What pressure gives H4CN2O (P-42_1m) the lattice parameter c we are after

You wanted to know what pressure brings the lattice parameter c of H4CN2O (P-42_1m) to 4.5728 Å, give or take 0.0050 Å. I ran rVV10 calculations in the unnamed plane-wave code to find out. Bear in mind that the only settings available for runs are 0, 2, 4 and 6 GPa.

A first calculation at 0 GPa came out at 4.6733 Å. Because pressure usually shortens the lattice parameters, a value that is too high tells you which side of the range to search. I therefore went to 4 GPa and got 4.5994 Å. A straight line through the last two runs reaches the target at about 5.4 GPa. The nearest available setting is 6 GPa, which gave 4.5735 Å. That falls within the tolerance, so no further runs were needed.